Crystals that contain tellurium: looking for a suitable mean nearest-neighbour distance

I looked for one of 11 crystals that contain tellurium with a mean nearest-neighbour distance of 2.4719 Å within 0.0100 Å, calculating the candidates one by one with Stillinger-Weber in LAMMPS 22 Jul 2025. We already have the mean atomic mass for all of them, as listed here.

```
candidate           mean atomic mass (u)
Zn3Cd2TeS4 (Imm2)                     68
Zn2Cd3HgTe6 (P1)                     120
Zn2CdHgTe4 (Cm)                      119
Cd6Hg2Te6SeS (R3m)                   122
Cd2Hg3Te4Se (C2)                     142
Zn2Cd3Te2S3 (Cm)                      82
Zn4Cd4TeSe3S4 (Pm)                    75
Cd3HgTe2Se2 (P3m1)                   119
Zn5CdTe3Se3 (Cm)                      88
ZnHg2Te3 (Imm2)                      142
ZnCd2Hg3Te6 (P3m1)                   138
```

I chose candidates with one trend in mind: in earlier results for crystals that contain tellurium, those with a higher mean atomic mass tend to have a larger mean nearest-neighbour distance.

First up was ZnHg2Te3, at 2.6968 Å.

With the result too high, I turned to Zn5CdTe3Se3, which has a lower mean atomic mass (88 u), and obtained 2.5203 Å.

Drawing a straight line through the two latest results gives about 73 u for the mean atomic mass. Zn4Cd4TeSe3S4, at 75 u, is the nearest of the remaining crystals, and its result was 2.4588 Å.

Fitting a straight line to the last two results gives a mean atomic mass of 78 u or so for the target. Among the rest, Zn2Cd3Te2S3 is closest at 82 u, and its value came to 2.4884 Å.

I've come to the end of the search without finding a match. Going by the results so far and the rule we've been searching by, the crystal we want should have a mean atomic mass between 75 u and 82 u, but none of the candidates I haven't yet tried falls in that range. Over four runs in all, the nearest I got was Zn4Cd4TeSe3S4, at 2.4588 Å.